I want the band gap of Na2Se (antifluorite) to come to 2.125 eV, within 0.005 eV, and I search for the biaxial strain in the (110) plane that achieves this with PBE calculations in GPAW. Before these calculations, I relaxed the crystal structures with a different method, PBEsol. Keep in mind that the calculations cover just -2, -1, 0, +1 and +2 %. Values in between were not computed.

Starting at 0 %, I obtain 2.111 eV. The result falls short of the target, and a single run gives no direction. I therefore try +1 %, which yields 2.043 eV. Since the last step went the wrong way, I go to the other side, to -2 %, and obtain 2.141 eV. The target lies between the results at -2 % and 0 %, so I try -1 %, which lies between them. It gives 2.128 eV. The result lies within the tolerance, so I am done after four runs. Exactly 2.125 eV would lie at about -0.82 %, interpolating between the runs.